The band gap of Sc3Ga2N5 (C2/m) was calculated with CP2K 2026.2 at the PBEsol level for several values of the biaxial strain in the (100) plane, until a value of 0.66 eV was reached within 0.01 eV. The available settings are restricted to -2.25, -1.5, -0.75 and 0 %.

A first run at −1.5 % gave 0.69 eV.

A second run at 0 % was made to determine the direction, since the first value was too high. It yielded 0.75 eV.

Linear estimation from the last two runs gives approximately −2.25 %. The calculation was therefore performed at −2.25 %, the nearest setting available, and gave 0.66 eV.

The deviation from the target of 0.66 eV is smaller than the tolerance, and the search was stopped at this point.